One candidate at a time, MACE-MPA-0 calculations in MACE give the formation energy of 14 crystals of four elements, with the aim of reaching -1.01 eV/atom within 0.10 eV/atom. Earlier calculations give the following mean nearest-neighbour distance for each of the candidates.

| candidate | mean nearest-neighbour distance (Å) |
|---|---|
| Hf2Ti2CN (I-4m2) | 2.1449 |
| SrEuTi2O6 (P4/mmm) | 2.1321 |
| Ti4VCN4 (Immm) | 2.0926 |
| ZnBeTeSe (P1) | 2.3915 |
| BeAg2PbSe4 (I-4) | 2.4032 |
| TiTaVC (R3m) | 2.3124 |
| BaLaSn2O6 (R32) | 2.2210 |
| Sc2TiPbO6 (R32) | 1.9856 |
| Cd3TeSeS (P3m1) | 2.6719 |
| Mg2Mn4SeS5 (P3m1) | 2.4613 |
| Rb3KPd6Te8 (C2) | 2.9201 |
| TiCo6SiGe5 (P6mm) | 2.4285 |
| Fe3Co3AsP2 (Pm) | 2.2586 |
| BaSrTi2O6 (Cm) | 2.0501 |

Among crystals of four elements, a larger mean nearest-neighbour distance has mostly gone with a higher formation energy in earlier results, and the search uses this as a guide.

The search starts with SrEuTi2O6, which gives a formation energy of -3.29 eV/atom. With the value too low, a candidate with a larger mean nearest-neighbour distance follows. Cd3TeSeS, whose mean nearest-neighbour distance is 2.6719 Å, gives -0.56 eV/atom. This is above the target, and Mg2Mn4SeS5 is chosen next for its smaller mean nearest-neighbour distance of 2.4613 Å. It yields -0.81 eV/atom. The last two results, joined by a straight line, point to a mean nearest-neighbour distance of about 2.2928 Å. Running TiTaVC (2.3124 Å), the nearest remaining, gives -0.29 eV/atom. With TiTaVC, the result moved in the wrong direction, so the mean nearest-neighbour distance does not fully determine the outcome. The search continues from here. With the value too high, a candidate with a smaller mean nearest-neighbour distance follows. Hf2Ti2CN, whose mean nearest-neighbour distance is 2.1449 Å, gives -0.95 eV/atom. This matches the target of -1.01 eV/atom, so the search stops with this crystal.